Picking one of the crystals that contain chlorine to match a density

The aim is to find, among 11 crystals that contain chlorine, one with a density of 2.15 g/cm³ (tolerance 0.10 g/cm³). Each candidate is calculated in turn with PBE+SOC in SIESTA 5.4.2.

Mean atomic mass is available for all candidates beforehand:

\begin{tabular}{lrr}
\hline
candidate & structure & mean atomic mass (u) \\
\hline
Rb3BrCl2 & P-6m2 & 67.87 \\
AgCl & rock salt & 71.66 \\
In3BrCl2 & P-6m2 & 82.54 \\
CsCl & rock salt & 84.18 \\
Ag3BrCl2 & P-6m2 & 79.07 \\
Tl3BrCl2 & P-6m2 & 127.32 \\
CaMgAsCl & Pmm2 & 43.69 \\
NaCl & rock salt & 29.22 \\
K3BrCl2 & P-6m2 & 44.68 \\
K2ICl & P4/mmm & 60.14 \\
NaClF2 & R-3m & 24.11 \\
\hline
\end{tabular}

The choice is guided by earlier results for crystals that contain chlorine, where a higher mean atomic mass mostly came with a higher density.

First candidate: CsCl, with a density of 3.18 g/cm³. Since the value is too high, a lower mean atomic mass is needed. K2ICl, with 60.14 u, gives 2.50 g/cm³. Fitting a line through the last two results gives a mean atomic mass of roughly 47.77 u. Of the remaining crystals, K3BrCl2 comes closest with 44.68 u, and gives 2.19 g/cm³. That is close enough to 2.15 g/cm³ to be within the tolerance, so this crystal is the one sought.